Search among point defects in crystals that contain molybdenum for a crystal with a specified change in volume per atom

From 10 point defects in crystals that contain molybdenum, a crystal with a change in volume per atom of -0.5 %, within 0.1 %, was sought. Each candidate was calculated individually with r2SCAN+D3(BJ) in VASP 6.6.1. Values of the distance to the site's neighbours from earlier calculations are given for all candidates in the table that follows.

```
candidate   crystal structure                      defect  mean distance to neighbours (Å)
WMo3Se8                 P-6m2  In-doped, cell of 36 atoms                            2.727
TiMoTe2S2                P3m1  Sb-doped, cell of 24 atoms                            2.731
W3MoSeS7                 P3m1                    14.3% Sb                            2.877
ReWMo2S8                 Pmm2  In-doped, cell of 24 atoms                            2.529
Mo4Se5S3                   Cm                       20% P                            2.388
NbW2MoSe8               P-6m2                    12.5% Bi                            2.743
WMoSe2S2                   Pm                     12.5% P                            2.389
W3MoTe2Se6               Pmm2  Sb-doped, cell of 24 atoms                            2.753
Mo2TeS3                  P3m1  Re-doped, cell of 24 atoms                            2.394
Mo2SeS3                 P-3m1  Te-doped, cell of 36 atoms                            2.688
```

Among point defects in crystals that contain molybdenum, earlier results showed that the change in volume per atom was mostly larger where the distance to the site's neighbours was larger, and candidates were chosen accordingly.

The search began with Sb-doped TiMoTe2S2, which gave 1.9 %. As the last result was too high, the search moved to a smaller distance to the site's neighbours and took In-doped ReWMo2S8 (2.529 Å), giving 2.8 %. With In-doped ReWMo2S8, the value departed from the target, contrary to the guide. Since the distance to the site's neighbours was evidently not the only influence, more candidates were tried. As the last result was too high, the search moved to a smaller distance to the site's neighbours and took Mo4Se5S3 with 20% P (2.388 Å), giving -2.3 %. According to a linear estimate, the target corresponded to a distance to the site's neighbours of about 2.438 Å. The next candidate was Re-doped Mo2TeS3 (2.394 Å), which gave 0.5 %. The next candidate, WMoSe2S2 with 12.5% P, was chosen for its smaller distance to the site's neighbours of 2.389 Å, because the previous value was too high. It gave -0.5 %. This crystal met the requirement, and the search ended after five runs.